Finding the biaxial strain in the (11-20) plane that gives HfZn2SnO6 (R3) a chosen minimum direct gap

For HfZn2SnO6 (R3), the goal is a minimum direct gap of 5.15 eV, with a tolerance of 0.01 eV. The setting to vary is the biaxial strain in the (11-20) plane, and each run is a PBE0@PBE calculation in GPAW 26.7.0. Before these calculations, the crystal structures were relaxed with PBEsol. The available runs cover -0.8, 0, +0.8 and +1.6 % and nothing in between.

A first run at 0 % returns 5.33 eV. The result lies above the target, and one run cannot tell whether to raise or lower the setting. A second run at +1.6 % probes this and gives 5.14 eV. This lies close enough to the target to end the search.